The goal is to find, among 12 crystals of space group R32, a crystal with a band gap of 2.02 eV. A deviation of 0.10 eV is accepted. The band gap of each candidate is computed separately with HSE06 in VASP 6.6.1. The atomic positions and cell shapes were taken from a prior PBE relaxation. Each candidate's mean atomic mass is already known. The table below shows these values.

```
candidate	mean atomic mass (u)
CaZrAl2O6	28.1
Be2TlBO3F2	35.5
SrSc2SnO6	39.2
CeIn2PbO6	67.3
BaZrAl2O6	37.9
HfCdO3	67.8
LaSc2SbO6	44.7
SrZrAl2O6	32.9
AlInO3	38.0
LaSc2BiO6	53.4
Sc4Se3O3	46.5
BaSc2HfO6	50.2
```

The choice of candidates follows a trend seen in earlier results for crystals of space group R32. In these, a higher mean atomic mass usually comes with a smaller band gap.

1. Candidate one is SrSc2SnO6. Its calculated band gap is 2.63 eV.
2. This is too high. A crystal with a higher mean atomic mass is next: LaSc2SbO6, with 44.7 u. It gives 1.95 eV.

This crystal meets the requirement. The search ends after two runs.